**On the share of As replaced by N required for a prescribed bulk modulus of Al2Ga3InAs6 (P31m)**

The aim is to identify the share of As replaced by N for which Al2Ga3InAs6 (P31m) exhibits a bulk modulus of 129 GPa within 5 GPa. The calculations employ PBEsol as implemented in the unnamed plane-wave code. In the present work, only the settings 33.3, 66.7, 83.3 and 100 % were accessible to calculation.

A first calculation is made at 83.3 %, giving 153 GPa.

Because the value is too high and one run alone does not reveal which way to proceed, a second calculation at 100 % is carried out. It returns 183 GPa.

A linear estimate from the last two runs gives about 70 %. The nearest setting that can be used is 66.7 %, yielding 130 GPa.

This value lies within the tolerance, and the search therefore ends after three runs.

The following table summarises all runs in the order in which they were performed.

```json
[
  {"share replaced (%)": 83.3, "bulk modulus (GPa)": 153},
  {"share replaced (%)": 100, "bulk modulus (GPa)": 183},
  {"share replaced (%)": 66.7, "bulk modulus (GPa)": 130}
]
```